# Selecting from crystals that contain selenium by electronic permittivity

Using VASP with PBE+D3(BJ), the workflow calculates the electronic permittivity of 12 crystals that contain selenium one by one until it finds a value of 12.671, within 0.400. The table below lists the minimum direct gap of each candidate, as known from earlier calculations.

```
candidate           minimum direct gap (eV)
WSe2 (P6_3/mmc)                        1.56
WSeS (P6_3mc)                          1.72
MgSe (zinc blende)                     2.72
MoSeS (P6_3mc)                         1.59
Al2SeS (P6_3mc)                        2.35
MoSeS (R3m)                            1.67
MgSe (wurtzite)                        2.73
MgAl2Se2S2 (R-3m)                      2.32
ZnSe (zinc blende)                     1.30
W2Se3S (Pmn2_1)                        1.14
MoSe2 (P6_3/mmc)                       1.46
SiSeS (P3m1)                           1.44
```

Since, among crystals that contain selenium, the electronic permittivity has mostly been lower where the minimum direct gap is larger, the workflow takes this into account when choosing the next candidate.

For MgSe (wurtzite), the first crystal calculated, the electronic permittivity is 4.633. Since the result lies below the target, a crystal with a smaller minimum direct gap is taken next: WSe2, at 1.56 eV, which gives 13.090. Drawing a straight line through the two most recent results places the target near a minimum direct gap of 1.62 eV. The nearest remaining crystal is MoSeS (P6_3mc), at 1.59 eV, which yields 13.725. Here the rule of thumb fails: MoSeS (P6_3mc) moves the result away from the target, showing that the minimum direct gap alone does not determine it. The workflow continues with another candidate. Since the result lies above the target, a crystal with a larger minimum direct gap is taken next: WSeS, at 1.72 eV, which gives 12.447. This crystal is therefore the one the search was looking for, and the search ends after four runs.